Among 11 crystals that contain tellurium, the task is to find a crystal whose shear modulus is 23.70 GPa to within 1.00 GPa. The shear modulus is calculated with PET-OMAD-S, in UPET, candidate by candidate.

For each candidate, the volume per atom from earlier calculations is as follows.

```
candidate      structure  volume per atom (Å³)
Zn3SnTe4          P4/mmm                  24.8
Mg2Zn2Te3Se           Pm                  28.9
ZnCuAgSnTe4         Ama2                  29.7
Zn5CdTe3Se3           Cm                  26.1
K3NaIn4Te8          P422                  32.4
MgZnHg2Te2Se2       Pmm2                  29.4
Sn2TeS              R-3m                  27.1
PtSnTe4             P2/m                  27.3
W2TeO9              Cmmm                  15.2
Ca4TeS3            Pm-3m                  24.7
MgCdHgTe3           Imm2                  34.1
```

Earlier results suggest that, within crystals that contain tellurium, the shear modulus is mostly lower where the volume per atom is larger. This informs the next choice.

The search starts with Ca4TeS3, which gives 34.63 GPa.

That is too high. The next candidate has a larger volume per atom: Sn2TeS (27.1 Å³), which gives 24.28 GPa.

This crystal is the one sought, and the search ends.